Screening crystals that contain tin for a wanted minimum direct gap

Which of 11 crystals that contain tin has a minimum direct gap of 2.718 eV, within 0.100 eV? To answer this, candidates are calculated one after another with PBE in VASP.

The table below lists the volume per atom of every candidate, taken from earlier calculations.

```
candidate   structure  volume per atom (Å³)
CaSnF4           P2_1                17.951
Rb4SnS4         P-43m                35.400
MgSnO3            R-3                11.700
LiAlSn2P4         I-4                23.422
Si5Sn            Imm2                22.603
TaGaSn2O6      P4/mmm                12.809
Zn6SnTe6Se         Cm                28.698
GeSnTeSe           P1                29.536
Zn2CdSnO4        C2/m                13.108
MgSnTeSe         Ima2                28.367
SiSnN2O            Cc                15.284
```

Earlier results for crystals that contain tin show that those with a larger volume per atom mostly have a smaller minimum direct gap. This was used to guide the choice of the next candidate.

The first candidate is Rb4SnS4, and its minimum direct gap comes out as 1.931 eV. Because this is too low, we move to a smaller volume per atom and calculate Zn6SnTe6Se, whose volume per atom is 28.698 Å³. This gives 0.570 eV. The result of Zn6SnTe6Se goes against the rule of thumb and lies further from the target, so the volume per atom does not explain everything. The search continues. Since the value is too low, the next candidate is Zn2CdSnO4, with a smaller volume per atom of 13.108 Å³. Its result is 1.116 eV. The result is below the target, so we choose a crystal with a smaller volume per atom, namely MgSnO3 (11.700 Å³). It gives 2.771 eV. The search stopped here, since this crystal gives the required value within the tolerance.